The task is to find, among 10 crystals of four elements, a crystal with a formation energy of −2.0047 eV/atom to within 0.0700 eV/atom. Each candidate is calculated in turn with PBEsol in GPAW.

Earlier calculations provide the mean nearest-neighbour distance for every candidate, as summarised below.

\begin{tabular}{lr}
\hline
candidate & mean nearest-neighbour distance (Å) \\
\hline
Hg3PtTeSe3 (P4/mmm) & 2.794 \\
Ti6NbCo16Mo (I-42m) & 2.443 \\
GaCdPd10As2 (Pmmm) & 2.555 \\
HfCoNiSi2 (I-4m2) & 2.362 \\
NbVBi2O8 (I-4m2) & 1.876 \\
MgZrTa2O8 (P2) & 1.956 \\
Be2GaCuS4 (I-42m) & 2.164 \\
MgAg2SnS4 (I-4) & 2.446 \\
TiNb2AlC2 (P6\_3/mmc) & 2.265 \\
InCo3BiS2 (R-3m) & 2.306 \\
\hline
\end{tabular}

Previous results for crystals of four elements suggest that their formation energy mostly rises with the mean nearest-neighbour distance, being higher where the mean nearest-neighbour distance is larger. This relation guided which candidates were tried.

For the first candidate, InCo3BiS2, the calculation gives −0.3441 eV/atom. Since the result lies above the target, we turn to a crystal with a smaller mean nearest-neighbour distance, namely NbVBi2O8 (1.876 Å), which yields −2.0256 eV/atom. This is the crystal that was sought, and the search ends here.